## Steering MgZnH4O4 (P2/m) towards a target volume per atom through the biaxial strain in the (100) plane

Calculations with PBE+D3(BJ), run in Quantum ESPRESSO, are used to find the biaxial strain in the (100) plane that brings the volume per atom of MgZnH4O4 (P2/m) to 7.872 Å³, allowing 0.030 Å³ either way. Any answer has to come from a short list, since runs are available at -2.4, -1.2, 0, +1.2 and +2.4 % and nowhere in between.

The opening run is made at 0 % and returns 8.017 Å³. At this point the value is too high. It is well established that stretching a crystal usually gives it more volume, so -1.2 % is the sensible next step. It gives 7.871 Å³. The result is within the tolerance, so the search finishes after two runs. To hit 7.872 Å³ exactly, interpolation between the runs suggests a setting of about -1.19 %.